Setting the mean nearest-neighbour distance of PbSe (rock salt) through the pressure

The aim here is to find the pressure that gives PbSe (rock salt) a mean nearest-neighbour distance of 3.0373 Å within 0.0050 Å. All calculations were done with r2SCAN+rVV10 in VASP 6.6.1. Only 0, 2, 4 and 6 GPa can be used as settings.

A first run at 0 GPa results in 3.0741 Å.
The value so far is too high. Since pressure usually brings the atoms closer together, I moved to 2 GPa, which gave 3.0391 Å.
The value is within the tolerance, so the search was complete after two runs.